Among 9 crystals that contain zinc, we looked for one with a band gap of 1.33 eV, within 0.07 eV. The band gap was calculated with LDA in GPAW, candidate by candidate. Earlier calculations gave the mean nearest-neighbour distance of each candidate. The table lists them.

| candidate | structure | mean nearest-neighbour distance (Å) |
|---|---|---|
| ZnRh | CsCl type | 2.5516 |
| ZnGa2Se2S2 | Cmm2 | 2.3295 |
| ZnSnN2 | R-3m | 2.1962 |
| MgZnCdTe3 | P3m1 | 2.6702 |
| ZrZn | CsCl type | 2.8190 |
| MgHf2ZnO6 | R3 | 2.0135 |
| CaZn3O4 | Pm-3m | 2.1748 |
| Li2ZnSnS4 | I-42m | 2.3289 |
| ZnSnO3 | R3c | 1.9726 |

Among crystals that contain zinc, a larger mean nearest-neighbour distance had mostly gone with a smaller band gap in earlier results. We used this to choose.

First came ZrZn. Its band gap was 0.00 eV. The value fell short, so we moved to a smaller mean nearest-neighbour distance. ZnRh, at 2.5516 Å, gave 0.00 eV. That was too low. So a crystal with a smaller mean nearest-neighbour distance came next: Li2ZnSnS4, with 2.3289 Å. It gave 1.71 eV. From the last two results, a straight line pointed to a mean nearest-neighbour distance near 2.3784 Å. We took ZnGa2Se2S2, whose mean nearest-neighbour distance was 2.3295 Å. It gave 1.29 eV. That result lay within the tolerance. This was the crystal looked for, found after four runs.